To locate the biaxial strain in the (0001) plane at which ZrHfCN (R3m) attains a Fermi velocity of 8.42 ×10⁵ m/s within 0.01 ×10⁵ m/s, we performed LDA calculations in SIESTA at several settings. The structures used here were not relaxed in the present calculations but had previously been relaxed with PBEsol. Only the settings -2.25, -1.5, -0.75 and 0 % are admissible in the runs, which means that the search proceeds over these values alone.

Starting at 0 %, we obtain 8.54 ×10⁵ m/s. With the first run placed at the outermost setting and its result above the target, every remaining candidate lies on one side. The next step is −0.75 %, and it gives 8.52 ×10⁵ m/s. The last step went in the right direction but not far enough, so we continue further to −1.5 %, which gives 8.45 ×10⁵ m/s. Since the previous step was in the right direction but too short, we proceed to −2.25 %, where the result is 8.42 ×10⁵ m/s. That is close enough to the target, so the search stops at this point, having taken four runs.